At which biaxial strain in the (001) plane does the volume per atom of Ga5InP6 (Cm) come to 22.579 Å³, within 0.050 Å³? This is determined here by calculations with GFN1-xTB, carried out in tblite. Only the settings -1.5, 0, +1.5 and +3 % were available for the runs.

We start at 0 %, where the calculation yields 22.919 Å³. At this point the result is too high. It is known that stretching a crystal usually gives it more volume. This points the search toward -1.5 %, where the value is 22.554 Å³. The result lies within the tolerance, and the search is complete after two runs.